### Pressure needed for a chosen refractive index at 589 nm in TiIr (CsCl type)

The question is which pressure gives TiIr (CsCl type) a refractive index at 589 nm of 3.771, within 0.010. It was answered by calculations with LDA in Elk. The geometries used here come from an earlier relaxation with r2SCAN, not with the method that produced the tabulated values. Bear in mind that we can only look at 0, 4, 8 and 12 GPa, since those are the settings for which runs can be done here.

At 0 GPa, the starting point, the result is 3.963. The first run sat at one end of the available settings and its value came out too high. That leaves only the settings on one side, so the next run uses 8 GPa, which gives 3.827. A straight line through the last two runs reaches the target at about 11.3 GPa. The nearest available setting is 12 GPa, which gives 3.766. This is within the tolerance of the target, so the search stops here after three runs.